### Which of the crystals that contain barium has the volume per atom we need

Which of these 15 crystals that contain barium has a volume per atom of 13.7 Å³, to within 0.8 Å³? We work through them one at a time with PBE in VASP.

For every candidate we already know the mean atomic mass. It is listed below.

| candidate | mean atomic mass (u) |
|---|---|
| Ba2ZnBiAs (Ima2) | 124.8 |
| BaSnS2 (P2_1/c) | 80.0 |
| Ba2TiSnSe6 (Pmm2) | 91.5 |
| Ba3Ti2NbO9 (P4/mmm) | 49.6 |
| BaGa3In4 (P4/mmm) | 100.7 |
| BaHfAl2O6 (Imm2) | 46.6 |
| BaPbSO (R3m) | 98.1 |
| BaCr2Bi2O (P4/mmm) | 112.5 |
| Ba2MnCoO5 (P4/mmm) | 52.1 |
| BaAu4As2 (R-3m) | 153.6 |
| BaCaLaAsO6 (F-43m) | 48.7 |
| BaMg2Sb2 (P-3m1) | 85.9 |
| BaSrZrSnO6 (Pmm2) | 53.1 |
| Ba3MnSi3 (Cmce) | 78.7 |
| Ba2SeS3 (P1) | 75.0 |

A useful guide for crystals that contain barium: in earlier results, a higher mean atomic mass mostly came with a larger volume per atom. We choose candidates with this in mind.

1. For BaAu4As2, the first candidate, the volume per atom is 22.8 Å³.
2. The result is above the target. We move to a lower mean atomic mass and pick Ba2ZnBiAs (124.8 u), which gives 34.9 Å³.
3. The result for Ba2ZnBiAs moved away from the target, against the rule of thumb, so the mean atomic mass is not all that counts. We carry on with the search. To bring the value down we choose a lower mean atomic mass: BaHfAl2O6 has 46.6 u and gives 11.3 Å³.
4. From the two latest results, a straight line gives a mean atomic mass of roughly 54.6 u. Among those left, BaSrZrSnO6 is nearest with 53.1 u, and its result is 14.6 Å³.
5. Drawing a straight line through the last two points, we expect the target near a mean atomic mass of 51.3 u. So we take Ba2MnCoO5 (52.1 u) and get 14.0 Å³.

This is close enough to the target of 13.7 Å³, and the search ends with this crystal after five runs.